Screening crystals that contain selenium for a given band gap

We searched 10 crystals that contain selenium for one with a band gap of 2.302 eV, to within 0.090 eV. Candidates were calculated one after the other with PBEsol+SOC in GPAW. All structures were taken from an earlier relaxation with PBEsol. The table below lists the mean atomic mass of each candidate, which is already known.

| candidate | mean atomic mass (u) |
|---|---|
| SrLi4Se2Cl2 (P4/mmm) | 38 |
| BaSe (rock salt) | 108 |
| BeSe (zinc blende) | 44 |
| ZnSe (P6_3/mmc) | 72 |
| ZnCd3Se4 (Pm) | 90 |
| SrLi4Se2I2 (P4/mmm) | 59 |
| ZnCu2SiSe4 (I-42m) | 67 |
| Cd4SeS3 (P3m1) | 78 |
| MgSe2 (Pa-3) | 61 |
| Cd2SeS (R-3m) | 84 |

For crystals that contain selenium, earlier results indicate that the band gap is mostly smaller where the mean atomic mass is higher. The choice of candidates follows this trend.

For the first candidate, Cd4SeS3, the calculation yields a band gap of 0.562 eV. Too low a value calls for a lower mean atomic mass. The next candidate is BeSe, at 44 u, and it gives 2.312 eV. That matches the target of 2.302 eV, so this is the crystal sought, found after two runs.